For CdTe (zinc blende), the question is which strain along [110] under uniaxial stress yields a transverse strain of −0.6 %, within 0.1 %. The answer is sought through PBEsol+D3 calculations performed with SIESTA. Calculations are available only at the following settings: -1.6, -0.8, +0.8 and +1.6 %.

The first run, at +0.8 %, gives −0.3 %. At this stage the result is too high. It is known that a crystal that is stretched in one direction usually shrinks across it. The search therefore moves to +1.6 %, where the value is −0.6 %. The target is thereby reached within the tolerance, which ends the search after a total of two runs.